This section looks for the biaxial strain in the (11-20) plane that brings the volume per atom of SiC (wurtzite) to 10.625 Å³ within 0.020 Å³. Each run is a PBEsol calculation in the unnamed code. The settings we are able to run are 0, +0.8, +1.6 and +2.4 %, and no others.

Our starting point is +2.4 %, with a result of 10.769 Å³. It helps to remember that stretching a crystal usually gives it more volume. Our value is too high, so +0.8 % is the next setting on the right side, and it gives 10.479 Å³. The linear estimate from the last two runs is about +1.61 %. At +1.6 %, the nearest available setting, we get 10.623 Å³. This is within the tolerance of the target, so the search stops here.